## Matching a target change in volume per atom within point defects in crystals that contain nitrogen

Using PET-OMat-S in UPET, we calculate the change in volume per atom of 14 point defects in crystals that contain nitrogen one by one until one comes within 0.200 % of 2.988 %. The table below lists the distance to the site's neighbours for each candidate, as found in earlier calculations.

| candidate | crystal structure | defect | mean distance to neighbours (Å) |
|---|---|---|---|
| SiGeSnN4 | P2_1/m | 25% B | 1.6236 |
| Al2PN | P3m1 | 11.1% Sn, −2% biaxial strain in the (0001) plane | 2.5745 |
| AlN | wurtzite | 6.25% O | 1.9704 |
| TaWMo2N4 | P-6m2 | Sn-doped, cell of 32 atoms | 2.3913 |
| TiW2CN2 | P-6m2 | Mo-doped, cell of 24 atoms | 2.1786 |
| TiMoN2 | P-6m2 | 25% Sb | 2.3137 |
| Hf2Mo2CN | Cmmm | P-doped, cell of 24 atoms | 2.3788 |
| Zr2HfN3 | I4/mmm | Pb-doped, cell of 30 atoms | 2.5099 |
| Sc3InN4 | Pmmm | Zn-doped, cell of 32 atoms | 2.2996 |
| Sc2AlIn3N6 | Pm | Pb-doped, cell of 24 atoms | 2.4850 |
| TaNb2N3 | P-6m2 | Ti-doped, cell of 24 atoms | 2.2331 |
| In6PN5 | Cm | Pb-doped, cell of 36 atoms | 2.3426 |
| HfTi3N2 | Amm2 | 16.7% Sn | 2.4591 |
| Al3B4N7 | R3m | 4.76% C | 1.7684 |

Earlier results for point defects in crystals that contain nitrogen show that those with a larger distance to the site's neighbours mostly have a larger change in volume per atom. We use that to pick the next candidate.

We start with Mo-doped TiW2CN2, which gives -0.197 %.

The result is below the target, so we move to a larger distance to the site's neighbours and try Pb-doped Zr2HfN3, at 2.5099 Å. It gives 3.235 %.

A straight line through the last two results puts the target at a distance to the site's neighbours of about 2.4861 Å. Of the candidates left, Pb-doped Sc2AlIn3N6 comes nearest (2.4850 Å), and it gives 2.871 %.

This crystal meets the target of 2.988 % within the tolerance, and the search ends.